A search over biaxial strain in the (111) plane for a target in-plane stress of BaSrTi2O6 (Fm-3m)

We determine the biaxial strain in the (111) plane for which the in-plane stress of BaSrTi2O6 (Fm-3m) equals -3.08 GPa within 0.60 GPa, and we do so by running rigid-ion Morse calculations in LAMMPS. The calculations are possible at -1.5, -0.75, +0.75 and +1.5 % and at no other setting.

The search starts at +1.5 %, where the result is 5.31 GPa.

So far the result is too high. We know that more stretching needs more tensile stress. This points to -0.75 %, which yields -2.93 GPa.

At -0.75 % we obtain -2.93 GPa, which matches the target of -3.08 GPa within the tolerance, after two runs in total.